# Finding a given electron affinity among films with (110) faces

Task: find which of 12 films with (110) faces has an electron affinity of 4.7 eV, within 0.1 eV. Electron affinity calculated one candidate at a time with r2SCAN in VASP. Known values of band gap from previous calculations, per candidate:

| candidate | crystal structure | film | band gap (eV) |
|---|---|---|---|
| GaN(110) | zinc blende | 9.5 Å | 1.95 |
| V2Zn2O7(110) | C2/m | 10.1 Å | 2.70 |
| LiCl(110) | rock salt | 3.6 Å | 6.05 |
| CdO(110) | zinc blende | 9.0 Å | 0.75 |
| SnO2(110) | rutile | 10.1 Å | 1.25 |
| MgSiAs2(110) | I-42d | 4.2 Å | 1.41 |
| BeSiAs2(110) | I-42d | 7.5 Å | 0.74 |
| HgTe(110) | zinc blende | 9.2 Å | 0.97 |
| SnSeS(110) | Imma | 5.3 Å | 1.27 |
| ThCl4(110) | I4_1/amd | 17.9 Å | 4.10 |
| ZnCu2GeSe2S2(110) | Pmn2_1 | 10.0 Å | 1.28 |
| H4BrN(110) | P-43m | 5.6 Å | 4.47 |

Previous results for films with (110) faces: larger band gap, mostly smaller electron affinity. Used to order the candidates.

Began with HgTe(110), which gives 4.2 eV. This is too low, so the next candidate has a smaller band gap: BeSiAs2(110), with 0.74 eV. It gives 4.7 eV. Accepted as the crystal looked for. Total: two runs.